Using VASP 6.6.1 with HSE06, we search for the biaxial strain in the (111) plane at which the minimum direct gap of SiC (zinc blende) equals 5.73 eV to within 0.01 eV. We take the crystal structures as relaxed earlier with PBE. Only the following settings can be computed: -1.5, -1, -0.5 and 0 %.

We start with −1.5 % and obtain 5.65 eV. Since the first run sat at an extreme setting and gave too low a value, only one direction is left to search. The next run used −1 %. It gave 5.68 eV. By a linear estimate through the last two runs, the target lies near −0.17 %. The run at 0 %, the nearest available setting, gives 5.73 eV. The result is within the tolerance of the target value, so no further runs are needed. In total the search took three runs.

To close, the runs are set out below in the sequence in which they were done.

```
strain (%),minimum direct gap (eV)
-1.5,5.65
-1,5.68
0,5.73
```